A search over the strain along [11-20] under uniaxial stress for a target minimum direct gap in SnSe2 (CdI2 type)

For SnSe2 (CdI2 type), the task is to find the strain along [11-20] under uniaxial stress at which the minimum direct gap comes to 0.74 eV, give or take 0.01 eV. The runs were done with PBE+D3(BJ) in GPAW. Since the calculations can only be done at 0, +0.5, +1 and +1.5 %, the question really comes down to which of these settings gets closest.

I started at 0 %, which gives 0.84 eV. Starting at an extreme setting has a useful consequence here: the value was too high, so every remaining candidate lies on the same side. The next run used +0.5 % and returned 0.79 eV. The last two points, joined by a straight line, hit the target at about +1.00 %. The nearest setting to that is +1 %, which comes out at 0.74 eV. That is within the tolerance, so the search stops here.